This entry records a search for the pressure at which Al2GaB3N6 (P3m1) has a lattice parameter c of 14.5082 Å, to within 0.0100 Å. All runs use r2SCAN+rVV10 in VASP 6.6.1. No settings other than 0, 2, 4 and 6 GPa could be computed in this series.

The initial run at 6 GPa returned 14.2932 Å. Given that pressure usually shortens the lattice parameters, a value that is too low indicates on which side the next setting should lie. Accordingly, 2 GPa was chosen and gave 14.4288 Å. A linear estimate from the last two results places the target near -0.3 GPa. The run at 0 GPa, the closest setting available, gave 14.5127 Å. The result agrees with the target of 14.5082 Å within the tolerance, so no further runs are needed. The search took three runs.